**Selection of a crystal from crystals that contain oxygen by its maximum zone-centre phonon frequency without LO shift**

Which of 11 crystals that contain oxygen has a maximum zone-centre phonon frequency without LO shift of 661 cm⁻¹, within 20 cm⁻¹? The maximum zone-centre phonon frequency without LO shift is calculated for one candidate at a time, with optB88-vdW in SIESTA 5.4.2. Earlier calculations provide the mean nearest-neighbour distance of every candidate. The values are shown below.

| candidate | structure | mean nearest-neighbour distance (Å) |
|---|---|---|
| TiSiO4 | Cmmm | 1.84 |
| LiTaO3 | Cmcm | 1.91 |
| LiScO2 | P6_3/mmc | 1.87 |
| ZrO2 | P4_2/nmc | 2.09 |
| ZrHfO4 | P-4m2 | 2.08 |
| SrLiZrNbO6 | F-43m | 2.18 |
| TaPbO3 | cubic perovskite | 2.21 |
| YNbO4 | P-4m2 | 2.11 |
| LuYO3 | P3m1 | 2.25 |
| CsO2 | I4/mmm | 1.89 |
| HfSnO4 | P-4m2 | 2.07 |

In the earlier results for crystals that contain oxygen, the maximum zone-centre phonon frequency without LO shift was mostly lower for crystals whose mean nearest-neighbour distance is larger. This trend guided the order in which candidates were examined.

First, YNbO4 is calculated, giving a maximum zone-centre phonon frequency without LO shift of 634 cm⁻¹. With the result too low, ZrO2 is taken next, as its mean nearest-neighbour distance of 2.09 Å is smaller. It gives 633 cm⁻¹. Against expectation, ZrO2 gives a value further from the target. The mean nearest-neighbour distance thus does not account for everything, and further candidates are calculated. A crystal with a smaller mean nearest-neighbour distance is required, as the last value is too low. HfSnO4, whose mean nearest-neighbour distance is 2.07 Å, yields 663 cm⁻¹. The target 661 cm⁻¹ is thereby met, so this crystal was taken as the one looked for.